## Identifying a crystal of suitable Young's modulus among crystals of space group R3m that contain carbon

The search covers 14 crystals of space group R3m that contain carbon and seeks a Young's modulus of 85.68 GPa, within 20.00 GPa. The Young's modulus of each candidate is calculated separately with MACE-MPA-0 in MACE.

The table below lists the formation energy of every candidate, taken from earlier calculations.

```
candidate  formation energy (eV/atom)
Ti7NbC4                         −0.66
Zr3Ta4C7                        −0.78
TaNb3CO3                        −1.42
Sc2Hf3C4N                       −1.03
Si8SnC                           0.25
MgGeSeC                          0.27
Ta2Nb2VC5                       −0.54
HfTaSiC                         −0.60
Ga2CO                           −0.53
NbSi6C7                         −0.18
HfTa2WC4                        −0.57
Si9C                             0.18
ZrHfAl4C5                       −0.44
Ti3NbCN3                        −1.42
```

Within crystals of space group R3m that contain carbon, earlier results link a higher formation energy to a smaller value of Young's modulus in most cases. The candidates are chosen accordingly.

Starting with MgGeSeC, the Young's modulus is found to be 37.26 GPa. This result is too low, so the next candidate has a lower formation energy: Si9C, with 0.18 eV/atom. It gives 115.39 GPa. To bring the value down, the next candidate is Si8SnC, with a higher formation energy of 0.25 eV/atom. Its result is 81.76 GPa. This crystal matches the target 85.68 GPa, so the search stops here after three runs.